The question is which of 12 crystals that contain tin has a shear modulus of 41.16 GPa, within 1.00 GPa. I calculated the shear modulus for one candidate at a time, with PET-OMat-S in UPET 0.3.1.

Each candidate's mean nearest-neighbour distance is known from earlier calculations, as follows:

```
candidate	structure	mean nearest-neighbour distance (Å)
CaLaSn5Pb	Pmm2	3.357
ZrSnS4	P-4m2	2.527
Mg4SiSn3As8	P3m1	2.527
In2AgSn	P4/mmm	3.152
Ti2MnSnO6	R3	1.969
Si11Sn	C222	2.490
Fe3SiSn	R3m	2.476
Si3Sn2C	P3m1	2.228
Li6CoSn2	P-62m	2.767
CoSnSb2	R3m	2.563
Co3Cu2AgSn2	Pmm2	2.608
Ge4SnC	P3m1	2.290
```

For crystals that contain tin, earlier results link the two properties in opposite directions. Those with a larger mean nearest-neighbour distance mostly have a lower shear modulus. I picked candidates on that basis.

The first candidate is Li6CoSn2. Its shear modulus comes out as 17.71 GPa.

The result is below the target. I moved to a crystal with a smaller mean nearest-neighbour distance, Si3Sn2C with 2.228 Å. It comes out at 40.73 GPa.

This is the one. The search among the crystals stops here.